Matching a desired volume per atom within crystals that contain copper

Using SIESTA at the RPBE level, we calculate the volume per atom of 11 crystals that contain copper one at a time until a value of 15.44 Å³, within 0.30 Å³, is found.

The mean atomic mass, already known for every candidate, is listed below.

```
candidate,mean atomic mass (u)
CuPtIrRu (P4mm),137.98
Zn2Cu (cubic Laves),64.77
Al5NiCuPt2 (P3m1),71.92
Al2Cu3 (C2/m),48.92
Co3Cu (Cmmm),60.09
SrScCu10 (P6/mmm),64.00
AlCuO2 (R-3m),30.63
InNiCu (P3m1),79.02
Sr4CoCuN4 (C2/m),52.90
VAlCu4O8 (P2/m),32.86
TiNbCu2 (Pmm2),66.97
```

For crystals that contain copper, earlier data suggest that the volume per atom is mostly larger where the mean atomic mass is higher, which is used to direct the search.

The search starts with VAlCu4O8, yielding 10.59 Å³. As this falls short of the target, a crystal with a higher mean atomic mass is chosen next: InNiCu, with 79.02 u, which gives 15.46 Å³. This crystal thus satisfies the target, and the search ends after two runs in total.